At what biaxial strain in the (0001) plane does the density of SiO2 (P3_221) reach 2.66 g/cm³, within 0.01 g/cm³? We answer this with non-SCC DFTB calculations in DFTB+ 25.1. Only -1, 0, +1 and +2 % can be used as settings for the runs.

The first run, at 0 %, gives 2.71 g/cm³.

At this stage the value is too high. Given that stretching a crystal usually lowers its density, the next setting is +1 %, at 2.65 g/cm³.

That falls within the tolerance, which ends the search after two runs.